The aim is to identify the share of Te replaced by S for which the mean nearest-neighbour distance of VMo3Te8 (Pm) equals 2.7491 Å to within 0.0200 Å. This is addressed by calculations with the unnamed code at the rVV10 level. Only the settings 0, 37.5, 50, 75 and 100 % could be sampled in the runs.

Starting at 100 %, the calculation yields 2.4153 Å. Since the value at the extreme setting used first was too low, the search was continued on the only remaining side, with 75 %. A value of 2.4737 Å was obtained. The previous step went in the right direction but not far enough. The next calculation is therefore performed further on, at 50 %, and gives 2.5376 Å.

Although the last step was in the correct direction, it was too small. A run at 0 %, further along, yields 2.7588 Å. This is within the tolerance of the target, 2.7491 Å, and the search was ended after four runs. The setting that would give exactly 2.7491 Å is estimated by interpolation to be about 2.2 %.

In the following table, every run described above is reported in the order of execution.

| share replaced (%) | mean nearest-neighbour distance (Å) |
|---|---|
| 100 | 2.4153 |
| 75 | 2.4737 |
| 50 | 2.5376 |
| 0 | 2.7588 |